Calculations with PBEsol, carried out in Quantum ESPRESSO, are used to find the biaxial strain in the (001) plane that brings the density of states near the Fermi level of TiAl3 (I4/mmm) to 0.40 states/eV per atom, within 0.01 states/eV per atom. Runs exist for -3, -1.5, 0, +1.5 and +3 % only.

Starting at +3 % yields 0.53 states/eV per atom. Too high a value at the very first setting, which lies at one end of the range, leaves settings on one side only. Of these, +1.5 % is tried next and gives 0.48 states/eV per atom. Drawing a straight line through the two latest results puts the target near -0.9 %. At -1.5 %, the nearest setting, the result is 0.40 states/eV per atom. That result meets the target of 0.40 states/eV per atom within the tolerance, so no further runs are needed.